From a set of 10 gallium-doped crystals, a crystal with a substitution energy of -2.2 eV is sought, with a tolerance of 0.2 eV. The substitution energy is computed for one candidate at a time using LDA in VASP. For all candidates, the change in volume per atom has already been calculated. The values are collected below.

| candidate | crystal structure | defect | change in volume (%) |
|---|---|---|---|
| MgHgS2 | R3m | Ga-doped, cell of 28 atoms | 0.56 |
| Al10CoMo | R-3 | Ga-doped, cell of 48 atoms | 1.73 |
| MgZnCd2O4 | P3m1 | Ga-doped, cell of 32 atoms | -1.71 |
| YSc2AlN4 | P2/m | Ga-doped, cell of 32 atoms | 0.59 |
| Si3GeSnC3 | P3m1 | Ga-doped, cell of 32 atoms | -0.65 |
| NbSiC2 | P6_3mc | Ga-doped, cell of 32 atoms | -0.83 |
| ZnCd3S4 | P3m1 | Ga-doped, −2.4% biaxial strain in the (0001) plane, cell of 32 atoms | 0.80 |
| Si3N4 | P6_3/m | Ga-doped, cell of 28 atoms | 2.12 |
| Al2O3 | C2/m | Ga-doped, cell of 30 atoms | 0.79 |
| SrTiO3 | cubic perovskite | Ga-doped, cell of 40 atoms | 0.01 |

Earlier results for gallium-doped crystals show that those with a larger change in volume per atom mostly have a higher substitution energy. This relation is used to guide the choice of candidates.

1. Ga-doped YSc2AlN4 is taken as the first candidate. The calculated substitution energy is 2.0 eV.
2. This is too high, so a crystal with a smaller change in volume per atom is chosen next: Ga-doped MgZnCd2O4, with a change in volume per atom of -1.71 %. It gives -2.2 eV.

This crystal meets the criterion, and no further candidates need to be examined.